The task is to pick out, from 8 crystals that contain silicon, one with a density of 7.9 g/cm³ within 0.2 g/cm³. The candidates are calculated singly with SevenNet-l3i5 in SevenNet.

The table gives the known mean atomic mass of each candidate.

| candidate | structure | mean atomic mass (u) |
|---|---|---|
| WMoSi4 | P4/mmm | 65.36 |
| Sr2MgSi2O7 | P-42_1m | 30.64 |
| TiCo2Mo2Si3 | Cmcm | 55.24 |
| NiPt5Si2Ge2 | Cm | 123.55 |
| Ni2SiGe | Pmc2_1 | 54.53 |
| SnSiO4 | P2_1/c | 35.13 |
| SiO2 | P4_12_12 | 20.03 |
| Si2CSO | Cc | 23.25 |

In earlier results for crystals that contain silicon, those with a higher mean atomic mass have tended to show a higher density, and we use that to choose the next candidate.

1. The first candidate is Si2CSO, and it gives 2.4 g/cm³.
2. Since we fell short, the next candidate is WMoSi4, whose mean atomic mass is higher at 65.36 u. It comes out at 8.0 g/cm³.

This crystal meets the target of 7.9 g/cm³, which completes the search.